Which strain along [100] under uniaxial stress gives Si2N2O (Cmc2_1) a minimum direct gap of 5.00 eV, within 0.02 eV, is the question here, and calculations with PBE in VASP 6.6.1 settle it. Only the settings -2, -1, 0, +1 and +2 % enter the calculations, so the answer must come from among them.

The search starts at +1 %, where the result is 4.83 eV.

We need a second point to find the direction, as the result is too low. At -1 %, the calculation yields 4.99 eV.

This is within the tolerance of the target value, so the search ends.